Calculations with r2SCAN in VASP 6.6.1 are used to find the biaxial strain in the (001) plane at which the density of CrWO6 (P4/mmm) comes to 5.38 g/cm³, within 0.01 g/cm³. The choice is limited to -3, -2, -1 and 0 %, since these are the only settings at which runs can be made.

The first run, at -3 %, gives 5.68 g/cm³. Here the value is too high, and stretching a crystal usually lowers its density. This points to -1 % as the next setting, which yields 5.48 g/cm³. A linear estimate from the last two results places the target near 0.0 %, so the next run is at 0 %, the closest setting. It gives 5.38 g/cm³. This meets the target of 5.38 g/cm³ within the tolerance, and no further runs are needed.